## Which of the films that contain silicon has the ionisation energy we want

We're looking through 10 films that contain silicon for an ionisation energy of 5.9 eV, with a tolerance of 0.1 eV. The ionisation energy of each candidate is calculated with PW91 in GPAW 26.7.0 as we go. Before any of these calculations, the crystal structures had been relaxed with PBEsol, which is another method.

From earlier calculations we already know the band gap of each candidate:

```
candidate            crystal structure                    film  band gap (eV)
SiO2(001)                     P4_32_12                   4.6 Å          1.829
Si3Ge2Sn(010)                     Imm2         6.0 Å, H-capped          1.086
Si2Te3O10(001)                       –  9 Å, Si at the surface          3.337
Si3N4(0001)                     P6_3/m                   4.4 Å          1.306
SnSiO4(010)                       Cmmm                  12.9 Å          1.408
Si7C(010)                           Cm                   3.6 Å          0.721
Si5Sn(010)                        Imm2        17.8 Å, H-capped          0.522
Si3GeSn2(100)                     Imm2         8.2 Å, H-capped          0.985
Si2GeC(11-20)                      R3m                   3.5 Å          0.850
Zn2Si2Sb2AsP(11-20)                  –   8 Å, P at the surface          0.393
```

So for films that contain silicon, earlier results say the band gap and the ionisation energy mostly rise together. A larger band gap tends to mean a higher ionisation energy, and we pick on that basis.

The search opens with Zn2Si2Sb2AsP(11-20), with an ionisation energy of 5.0 eV. The result lies below the target. The next candidate therefore has a larger band gap, namely Si3Ge2Sn(010) at 1.086 eV, and gives 4.6 eV. That didn't go as expected. With Si3Ge2Sn(010) we landed further from the target, so clearly the band gap isn't all that matters. A candidate with a larger band gap should bring the value up. The next one is SiO2(001), whose band gap is 1.829 eV, and it gives 6.3 eV. A straight line through the last two results puts the target at a band gap of about 1.654 eV. Of the candidates left, SnSiO4(010) is nearest, at 1.408 eV, and gives 7.2 eV. Here the rule of thumb fails, since SnSiO4(010) ends up further from the target, so something besides the band gap plays a part. Since the result is too high, we turn to Si3N4(0001), which has a smaller band gap (1.306 eV). It gives 5.9 eV. That matches 5.9 eV, so the search ends here after five runs.